Which of 8 crystals that contain vanadium has a transverse speed of sound of 3.9 km/s, within 0.1 km/s? Calculations with r2SCAN in VASP are run for one candidate at a time.

Earlier calculations give the mean nearest-neighbour distance of each candidate. The values are listed below.

| candidate | structure | mean nearest-neighbour distance (Å) |
|---|---|---|
| VPd2 | Immm | 2.68 |
| VMo | CsCl type | 2.65 |
| Ti3VN4 | Pm-3m | 2.11 |
| VRu | CsCl type | 2.59 |
| VNi2 | Immm | 2.50 |
| NbV3C4 | Pm-3m | 2.13 |
| VInO4 | Cmcm | 1.78 |
| VSe | Cmcm | 2.64 |

For crystals that contain vanadium, the transverse speed of sound has mostly decreased as the mean nearest-neighbour distance increased in earlier results. The choice of the next candidate follows this pattern. The first candidate is NbV3C4. Its transverse speed of sound comes out as 5.9 km/s. The value exceeds the target, so the search moves to a larger mean nearest-neighbour distance. The next candidate, VMo, has 2.65 Å. It yields 2.8 km/s. A linear estimate from the last two results places the target near a mean nearest-neighbour distance of 2.47 Å. The closest remaining candidate is VNi2, at 2.50 Å. Its result is 3.3 km/s. The search ends without a match. The results so far and the rule that guided the search put the mean nearest-neighbour distance of the wanted crystal between 2.13 Å and 2.50 Å. None of the untried candidates falls in that range. The closest result was that of VNi2, at 3.3 km/s.